Question: at which thickness of a hydrogen-capped film with (110) faces does the ionisation energy of SiGe (zinc blende) reach 5.119 eV, within 0.020 eV? Calculations with PBE0@PBE in GPAW 26.7.0 answer it. The crystal structures come from an earlier relaxation with PBEsol. Runs are available only at 3.9, 7.8, 11.7 and 15.7 Å.

The first run is at 3.9 Å. It gives 5.720 eV. The first run used the setting at the end of the range, and its value was too high. Only settings on one side remain. The next run uses 11.7 Å and gives 5.122 eV. That is close enough to 5.119 eV. Search done after two runs.